## Which biaxial strain in the (001) plane gives Sr2TiRuO6 (P4/mmm) the required volume per atom

SevenNet-0 calculations in SevenNet locate the biaxial strain in the (001) plane that gives Sr2TiRuO6 (P4/mmm) a volume per atom of 12.392 Å³, within 0.020 Å³. The setup permits calculations at -2.25, -1.5, -0.75 and 0 % and at no other settings.

The first run, at −1.5 %, gives 12.182 Å³. The current result is too low, and stretching a crystal usually gives it more volume. The search therefore tries 0 % next and obtains 12.394 Å³. The result lies within the tolerance, which ends the search after two runs.